Which biaxial strain in the (0001) plane puts the effective electron mass of KNbO3 (R3m) at 0.76 mₑ, within 0.01 mₑ? Calculations with PBE in SIESTA settle it. Runs are only available at -2.25, -1.5, -0.75 and 0 %.

The first run, at -2.25 %, gives 0.63 mₑ. The value from the first run, at the edge of the available settings, is too low. That leaves one direction only, and -0.75 % gives 0.70 mₑ.

A straight line through the last two runs reaches the target at about +0.54 %. The nearest available setting is 0 %, which gives 0.76 mₑ. That meets the target of 0.76 mₑ within the tolerance, so no further runs are needed.

The table lists every run from above in the order it was made.

| strain (%) | electron mass (mₑ) |
|---|---|
| -2.25 | 0.63 |
| -0.75 | 0.70 |
| 0 | 0.76 |